**Finding the biaxial strain in the (001) plane at which PdBi2 (I4/mmm) reaches a target volume per atom**

To find the biaxial strain in the (001) plane at which the volume per atom of PdBi2 (I4/mmm) is 24.10 Å³, within 0.04 Å³, I ran a series of calculations with LDA in SIESTA 5.4.2. Runs are possible only at -2.4, -1.2, 0, +1.2 and +2.4 %, so that is the set of settings to choose from.

The first run, at −1.2 %, gave 23.68 Å³. The value so far was too low, and since stretching a crystal usually gives it more volume, the next setting had to lie on the side that corrects this. I chose 0 %, which gave 23.89 Å³. A linear estimate from the last two runs gives roughly +1.2 %, and since +1.2 % is the nearest available setting, I ran that and obtained 24.11 Å³. Since this lies within the tolerance, the search was complete after three runs.